Task: pick out, from 10 crystals that contain potassium, one with a band gap of 0.925 eV (within 0.100 eV). The band gap comes from LDA runs in SIESTA, one crystal per run. The calculations used structures already relaxed with a different method, PBE. The mean atomic mass is already known for every candidate. It is listed below.

| candidate | structure | mean atomic mass (u) |
|---|---|---|
| KBe2BCl2O3 | R32 | 20.76 |
| KAlSiO4 | P6_3 | 22.59 |
| KScSn2O6 | P4/mmm | 41.75 |
| KLiS2 | P3m1 | 27.54 |
| KScHf2O6 | P4/mmm | 53.70 |
| KScTi2O6 | Amm2 | 27.58 |
| K2TaNbO6 | P4mm | 44.80 |
| K3CO3F | R-3c | 24.54 |
| KNbO3 | R3m | 36.00 |
| KLiTaNbO6 | R3 | 41.59 |

Earlier work on crystals that contain potassium helps here. In those crystals, the band gap mostly falls as the mean atomic mass rises. So we pick candidates accordingly.

The first candidate is KNbO3. Its band gap comes out at 2.302 eV. The result is above the target. We move to KScSn2O6, with a higher mean atomic mass of 41.75 u. Its result is 0.949 eV. That matches 0.925 eV. The search ends after two runs.